Which of 14 crystals of three elements has a band gap of 5.5 eV, within 0.2 eV? We calculate the band gap with HSE06 in VASP, one candidate at a time. For the geometry, we used structures that had already been relaxed with r2SCAN. Before starting, here is the mean atomic mass of every candidate:

```
candidate            mean atomic mass (u)
Li2GeO3 (Cmc2_1)                     22.4
GaIn3Sb4 (P-43m)                    112.7
SrIn2As2 (P6_3/mmc)                  93.4
TiSnO3 (Amm2)                        42.9
LiAg2F4 (spinel)                     42.7
In6Sb5As (P3m1)                     114.4
Ga3BiP2 (P3m1)                       80.0
SrCa3O4 (Pm-3m)                      34.0
AlInAs2 (R3m)                        72.9
Zn5Te4Se (Cm)                        91.6
SrCa2As2 (P-3m1)                     63.5
ZnPb3Se4 (Pm-3m)                    125.4
TiCoSi (P-62m)                       45.0
CaSiN2 (I-42d)                       24.0
```

Earlier results for crystals of three elements show that those with a higher mean atomic mass mostly have a smaller band gap. We use this to guide the choice. First we calculate ZnPb3Se4 and obtain 0.0 eV. We need a higher result, which points to a lower mean atomic mass. SrCa3O4, with 34.0 u, gives 5.0 eV. From a linear estimate based on the last two runs, the target should lie at a mean atomic mass near 24.9 u. The closest candidate left is CaSiN2, with 24.0 u. Its result is 5.4 eV. That is close enough to the target of 5.5 eV, so the search ends with this crystal after three runs.